The task is to find, among 9 crystals of space group I-4m2, a crystal with an effective hole mass of 0.084 mₑ, to within 0.020 mₑ, calculating one candidate at a time with GLLB-SC in GPAW 26.7.0. The geometries used here come from an earlier relaxation with PBE.

Earlier calculations provide the band gap for all of the candidates, collected in this table:

```
candidate    band gap (eV)
Ti3Pt3SiGe2           1.44
Si2Ge3Sn              0.46
AlIn2As3              0.66
ZnCd2Se3              1.42
Li2TiPbO4             1.27
MgZn2SeS2             3.37
AlIn2N3               1.20
AlIn2P3               2.21
Sc2GeS4               0.99
```

So, going by earlier results for crystals of space group I-4m2, a larger band gap mostly means a larger effective hole mass, and that is how the candidate is chosen.

We start with Li2TiPbO4, and its effective hole mass comes out as 0.833 mₑ.

We're above the target, so we pick Si2Ge3Sn, whose band gap of 0.46 eV is smaller. That gives 0.073 mₑ.

That settles it: this crystal is the one we were looking for.